Matching a target surface energy within a set of films with (11-20) faces

The task is to identify, among 10 films with (11-20) faces, a crystal whose surface energy equals 0.441 J/m² within 0.060 J/m². Calculations are performed with SevenNet-l3i5 in SevenNet for one candidate at a time.

Values of the mean nearest-neighbour distance from earlier calculations are available for all candidates and are listed below.

```
candidate        crystal structure   film  mean nearest-neighbour distance (Å)
GaInSb2(11-20)                P3m1  8.9 Å                                2.713
InGaZnO4(11-20)                R3m  6.7 Å                                1.960
CoNiPt(11-20)                 P3m1  6.6 Å                                2.429
GaAlSb2(11-20)                 R3m  6.6 Å                                2.650
GaBiTeO6(11-20)               P312  5.2 Å                                1.919
LiSbO3(11-20)                  R-3  7.8 Å                                1.978
ZnSiN2(11-20)                  R3m  7.6 Å                                1.774
NiS(11-20)                     R3m  4.7 Å                                2.204
CdO(11-20)                wurtzite  3.6 Å                                2.127
VN(11-20)                  WC type  5.4 Å                                1.947
```

Earlier results for films with (11-20) faces show that those with a larger mean nearest-neighbour distance mostly have a lower surface energy, and this guides the choice of the next candidate.

We begin with VN(11-20), and the calculation gives 2.842 J/m². Because the last result is too high, we move to GaAlSb2(11-20), whose mean nearest-neighbour distance of 2.650 Å is larger. The calculation yields 0.420 J/m². Since the value falls inside the tolerance, the search ends here with this crystal as the one sought.